## Screening films with (110) faces for a specified electron affinity

Calculations with RPBE in Quantum ESPRESSO 7.5 are used to find, among 10 films with (110) faces, one whose electron affinity equals 0.934 eV within 0.100 eV. One candidate is calculated at a time. Prior to these calculations, all structures had been relaxed using PBEsol. Earlier calculations give the following values of band gap for the candidates.

```
candidate    crystal structure             film  band gap (eV)
ZrHfO4(110)             I4_1/a            3.6 Å           3.79
CdTe(110)          zinc blende           20.6 Å           1.21
CdSe(110)          zinc blende           17.2 Å           1.17
CsF(110)             rock salt            4.3 Å           4.21
YVO4(110)             I4_1/amd            5.0 Å           3.19
TiO2(110)             I4_1/amd           12.0 Å           2.34
NaBS2(110)              P2_1/c            8.5 Å           2.08
ScCoTe(110)       half-Heusler            8.4 Å           0.16
C(110)                 diamond  3.8 Å, H-capped           2.64
ZnS(110)           zinc blende           17.1 Å           2.52
```

For films with (110) faces, earlier results indicate that band gap and electron affinity mostly move in opposite directions. Candidates with a larger band gap are therefore expected to have a smaller electron affinity. Calculated first, ZrHfO4(110) has an electron affinity of 2.137 eV. As the result exceeds the target, the next candidate should have a larger band gap. CsF(110), with 4.21 eV, yields 0.954 eV. As the result falls within the tolerance, this crystal is the one the search was for.